The pressure at which NiSb (NiAs type) attains a given mean nearest-neighbour distance

The question is at which pressure the mean nearest-neighbour distance of NiSb (NiAs type) reaches 2.496 Å, within 0.005 Å. Calculations with LDA in SIESTA 5.4.2 provide the answer. Only the settings 0, 5, 10, 15 and 20 GPa can be examined, as the runs are restricted to these values.

The first calculation, at 0 GPa, gives 2.552 Å. It is known that pressure usually brings the atoms closer together. As the result so far was too high, the search continued with 10 GPa, yielding 2.498 Å. This is close enough to the target of 2.496 Å, and the search ended after two runs.